Candidates: 13 crystals of two elements. Target minimum direct gap: 1.84 eV, within 0.10 eV. Method: rSCAN in VASP, one candidate at a time.

Each candidate has a formation energy from earlier calculations. These are listed below.

| candidate | formation energy (eV/atom) |
|---|---|
| BaS (rock salt) | −2.409 |
| SiGe (zinc blende) | 0.025 |
| GaSb (zinc blende) | −0.235 |
| CdS2 (Pa-3) | −0.488 |
| Sn3N4 (Fd-3m) | −0.006 |
| CdO2 (Pa-3) | −0.701 |
| ScN (P6_3/mmc) | −2.104 |
| MgO (P6_3/mmc) | −2.999 |
| BaTe (rock salt) | −2.089 |
| SnS2 (Fd-3m) | −0.492 |
| SiGe (wurtzite) | 0.039 |
| Al2O3 (R-3c) | −3.402 |
| GaAs (zinc blende) | −0.460 |

The choice is guided by earlier results for crystals of two elements. There, a higher formation energy usually means a smaller minimum direct gap.

1. The search starts with Sn3N4. The result is 0.96 eV.
2. That is too low. The next candidate has a lower formation energy: CdO2, at −0.701 eV/atom. It gives 1.91 eV.

This is the crystal that was looked for. The search took two runs.